### Which biaxial strain in the (0001) plane brings the in-plane stress of Al2AsP (R3m) to its target value

Using SevenNet-l3i5 in SevenNet 0.13.0, we searched for the biaxial strain in the (0001) plane that brings the in-plane stress of Al2AsP (R3m) to 0.7 GPa, with a tolerance of 0.2 GPa. The calculations could only be carried out at -1, -0.5, +0.5 and +1 %, so the answer has to be read from these settings.

Our starting point was +1 %, where the calculation gave 1.6 GPa. The value obtained so far was too high, and since more stretching needs more tensile stress, the search moved to −0.5 %, which gave −0.9 GPa. Following a straight line through the previous two results, we expected to meet the target at about +0.46 %. The closest available setting, +0.5 %, gave 0.8 GPa. Since this is within the tolerance, the search was complete.